Finding the biaxial strain in the (0001) plane that gives BN (R3m) a target volume per atom

At what biaxial strain in the (0001) plane does BN (R3m) reach a volume per atom of 8.65 Å³, to within 0.04 Å³? Calculations with r2SCAN+rVV10 in VASP can settle this. You can't pick an arbitrary value here. Runs are possible only at -1, 0, +1 and +2 %.

The first run, at 0 %, gives 8.75 Å³. The value so far is too high. Since stretching a crystal usually gives it more volume, the next setting to try is −1 %, and that gives 8.57 Å³. Neither −1 % nor 0 % is within the tolerance, although the target of 8.65 Å³ sits between their results and no setting lies between them. The closest result belongs to −1 %: 8.57 Å³. A linear estimate places the target at about −0.6 %.